Target: a density of 11.547 g/cm³ for Hf2Ni2Sn (P4/mbm), give or take 0.006 g/cm³. The setting to find is the strain along [100] under uniaxial stress. Calculations are done with PBE in VASP 6.6.1. The available settings are 0, +0.75, +1.5 and +2.25 %. There are no runs at any other setting.

First run, at 0 %: 11.586 g/cm³.
The value so far is too high. Since stretching a crystal usually lowers its density, the next setting to try is +0.75 %, on the side that this points to. It gives 11.559 g/cm³.
That moved toward the target without reaching it. The next run, further on at +2.25 %, gives 11.503 g/cm³.
The target is bracketed by +0.75 % and +2.25 %. The run at +1.5 %, between them, gives 11.528 g/cm³.
Between +0.75 % and +1.5 % there is no further setting, and the target of 11.547 g/cm³ lies between their results. Neither is close enough. The nearest is +0.75 % with 11.559 g/cm³, and a straight line through the two results crosses 11.547 g/cm³ at about +1.04 %.